**Looking through calcium-doped crystals for a set value of change in volume per atom**

The question: which of 9 calcium-doped crystals has a change in volume per atom of −1.1 %, within 0.1 %? We calculate the change in volume per atom with SevenNet-l3i5+D3(BJ) in SevenNet, one candidate at a time. Here is the distance to the site's neighbours for each candidate, taken from earlier calculations.

| candidate | crystal structure | defect | mean distance to neighbours (Å) |
|---|---|---|---|
| ScAlN2 | P3m1 | Ca-doped, cell of 36 atoms | 2.2406 |
| BaTiO3 | Amm2 | Ca-doped, cell of 40 atoms | 2.8016 |
| YGa2InN4 | I-4 | Ca-doped, cell of 32 atoms | 2.2923 |
| KMgP | Cmme | Ca-doped, −4.5% biaxial strain in the (110) plane, cell of 24 atoms | 3.4260 |
| Y3Sc4N7 | C2/m | Ca-doped, cell of 42 atoms | 2.4157 |
| Sr2LiCoN2 | P4_2/mnm | Ca-doped, cell of 24 atoms | 2.2308 |
| SnS2 | CdI2 type | Ca-doped, cell of 27 atoms | 2.7459 |
| La2YAlO6 | R-3 | Ca-doped, cell of 40 atoms | 2.2680 |
| Sr2ZrTiO6 | I4/m | Ca-doped, cell of 40 atoms | 2.8274 |

Earlier results for calcium-doped crystals show that those with a larger distance to the site's neighbours mostly have a smaller change in volume per atom. We use this to guide the choice.

Our first calculation, for Ca-doped YGa2InN4, gives −0.1 %. Since the result is above the target, we pick Ca-doped SnS2, with a larger distance to the site's neighbours of 2.7459 Å. Result: −1.1 %. So this is the crystal we wanted, and the search ends here.